Matching a wanted Debye temperature among crystals of three elements

Among 10 crystals of three elements, one is sought whose Debye temperature is 321.4 K, within 10.0 K. Each candidate is calculated in turn, using MACE-MPA-0 in MACE.

The following table collects known values. It lists the mean nearest-neighbour distance of each candidate, as found in earlier calculations.

```
candidate        mean nearest-neighbour distance (Å)
ScBS3 (R-3c)                                   1.977
HfTiN (Cmmm)                                   2.142
LuYO3 (P3m1)                                   2.251
NiPd5Ge3 (Amm2)                                2.478
CaZn3O4 (I-42m)                                2.041
AlInSe3 (R-3c)                                 2.581
Ca3MnO4 (Pm-3m)                                2.381
Mg5SeS4 (Cm)                                   2.483
MnCoPd2 (Cm)                                   2.635
Sc3AlN4 (C2/m)                                 2.174
```

The choice is guided by earlier results. For crystals of three elements, those with a larger mean nearest-neighbour distance mostly show a lower Debye temperature. ScBS3 is the first candidate. Its Debye temperature is 425.7 K. The value is too high. So the search moves to a larger mean nearest-neighbour distance. The next candidate is HfTiN (2.142 Å), which gives 467.8 K. For HfTiN, the value moved away from the target, against the rule. The mean nearest-neighbour distance alone does not decide the result. The search continues. Since the value is too high, the next choice is LuYO3, with a larger mean nearest-neighbour distance of 2.251 Å. The calculation returns 354.7 K. This lies above the target. A crystal with a larger mean nearest-neighbour distance is tried next: Ca3MnO4, at 2.381 Å. The result is 631.7 K. Against the rule of thumb, Ca3MnO4 moved the result away from the target. So the mean nearest-neighbour distance is only a rough guide. The search goes on. To bring the value down I go to a larger mean nearest-neighbour distance: MnCoPd2 at 2.635 Å gives 326.4 K. The value is close enough to 321.4 K. This crystal is therefore the answer.